Using PBEsol in GPAW, the Debye temperature was calculated for one candidate at a time, to find which of 17 crystals that contain magnesium reaches 217 K, within 10 K. We already know the mean atomic mass for all candidates, as shown below.

<table>
<tr><th>candidate</th><th>mean atomic mass (u)</th></tr>
<tr><td>MgPdBi (half-Heusler)</td><td>113.2</td></tr>
<tr><td>MgNi2Sn (Heusler)</td><td>65.1</td></tr>
<tr><td>MgCu2SeS2 (I-4m2)</td><td>49.1</td></tr>
<tr><td>MgGeSbAs (I2_12_12_1)</td><td>73.4</td></tr>
<tr><td>Mg3Ag2Se4 (P-43m)</td><td>67.2</td></tr>
<tr><td>MgZn2Al3Sb3Te3 (Cm)</td><td>82.0</td></tr>
<tr><td>MgTeO4 (Cmcm)</td><td>36.0</td></tr>
<tr><td>Mg3Te2Se (P3m1)</td><td>67.8</td></tr>
<tr><td>MgAg3 (Cu3Au type)</td><td>87.0</td></tr>
<tr><td>SrMgSi (P4/nmm)</td><td>46.7</td></tr>
<tr><td>Mg2SiPbP4 (I-4)</td><td>51.0</td></tr>
<tr><td>Mg3Sn (Cu3Au type)</td><td>47.9</td></tr>
<tr><td>LiMg2Pt (Heusler)</td><td>62.7</td></tr>
<tr><td>MgZnO2 (P-4m2)</td><td>30.4</td></tr>
<tr><td>BaMgC2O6 (R-3m)</td><td>28.2</td></tr>
<tr><td>MgHfZnSnO6 (R3)</td><td>48.3</td></tr>
<tr><td>MgZnGe2O6 (R3)</td><td>33.1</td></tr>
</table>

Among crystals that contain magnesium, a higher mean atomic mass has mostly gone with a lower Debye temperature in earlier results, and the search uses this. The search begins with MgAg3, which gives 255 K. The result lies above the target. We therefore moved to a higher mean atomic mass and tried MgPdBi (113.2 u), which gives 215 K. That settles it. This crystal is the one looked for, after two runs in total.